For VO2 (rutile), we want to find the share of O replaced by F at which the lattice parameter c comes to 2.804 Å, within 0.003 Å. We answer this with calculations using PBEsol in the unnamed code. We cannot choose any setting we like here. The only ones we can run are 0, 6.25, 12.5 and 25 %.

To start, we run the calculation at 6.25 %. It gives 2.832 Å.

The result is higher than we want, but one run cannot tell us the direction to take. We therefore make a second run at 25 %, which gives 2.858 Å.

Moving that way took us further from the target. We therefore go to the other side, to 0 %. The result is 2.802 Å.

That result lies within the tolerance, and we can stop here. The search took three runs.